The task is to find the strain along [110] under uniaxial stress that brings the density of Sr2ZrFeO6 (Fm-3m) to 5.296 g/cm³. A deviation of up to 0.005 g/cm³ is accepted. We use MACE-MPA-0 in MACE 0.3.16. Only the settings -1.6, -0.8, 0 and +1.6 % are available for runs.

First, a run at 0 %. It gives 5.253 g/cm³.

A value that is too low calls for a change of setting. Since stretching a crystal usually lowers its density, the change went toward -0.8 %. This gave 5.276 g/cm³.

The last two runs suggest, on a straight line, about -1.50 %. So the next run is at -1.6 %, the nearest setting. It gives 5.298 g/cm³.

The result lies within the tolerance. No further runs are needed.